Which of 10 crystals that contain hafnium has a density of 12.5 g/cm³, within 0.2 g/cm³? To find out, we run TPSS calculations in VASP 6.6.1, one candidate per run. Here is the mean atomic mass of each candidate, which is already known:

\begin{tabular}{lrr}
\hline
candidate & structure & mean atomic mass (u) \\
\hline
Hf3Nb2SiN6 & P-3m1 & 69 \\
HfPt6Si6 & P6/mmm & 117 \\
Ba2HfTiO6 & Amm2 & 60 \\
Hf4CN3 & Pm-3m & 96 \\
HfGeO4 & Cmmm & 53 \\
HfTaB2 & P4/mmm & 95 \\
Hf2GeN4 & P-3m1 & 69 \\
HfSe2 & Pca2\_1 & 112 \\
ZrHfNb2N4 & P3m1 & 64 \\
HfCo2Si2 & I4/mmm & 71 \\
\hline
\end{tabular}

We can lean on earlier results here. For crystals that contain hafnium, a higher mean atomic mass mostly comes with a higher density. Our first calculation is for ZrHfNb2N4, which comes to 9.3 g/cm³. The result lies below the target. The next candidate therefore has a higher mean atomic mass, namely Hf4CN3 at 96 u, and gives 13.5 g/cm³. A straight line through the last two results puts the target at a mean atomic mass of about 88 u. Of the candidates left, HfTaB2 is nearest, at 95 u, and gives 12.3 g/cm³. That matches 12.5 g/cm³, so the search ends here after three runs.